## Selecting one of the crystals of space group Fddd that contain oxygen by its volume per atom

This memo covers a search through 12 crystals of space group Fddd that contain oxygen for a volume per atom of 14.510 Å³, with a tolerance of 0.300 Å³. I run PBEsol calculations in VASP on one candidate at a time. For each candidate I already have the mean atomic mass:

```
candidate  mean atomic mass (u)
Na2SO4                     20.3
MgMn2O4                    28.3
BiOF                       81.3
Ag2SeO4                    51.2
CO2                        14.7
GeO2                       34.9
SiO2                       20.0
InOF                       49.9
Na2SeO4                    27.0
Li2SO4                     15.7
K3Ca2SbO6                  34.6
LiMnO2                     23.5
```

For crystals of space group Fddd that contain oxygen, earlier results link a higher mean atomic mass to a larger volume per atom in most cases. That guided which candidate I took.

1. The first calculation, for SiO2, gives a volume per atom of 13.857 Å³.
2. That is too low, so the next candidate should have a higher mean atomic mass. I chose LiMnO2, whose mean atomic mass is 23.5 u. It gives 9.005 Å³.
3. With LiMnO2 the result moved away from the target. So mean atomic mass alone does not settle it, and I continue. Since the result is below the target, I picked a crystal with a higher mean atomic mass: Ag2SeO4, at 51.2 u. It gives 14.503 Å³.

This crystal meets the criterion, so I stopped after three runs.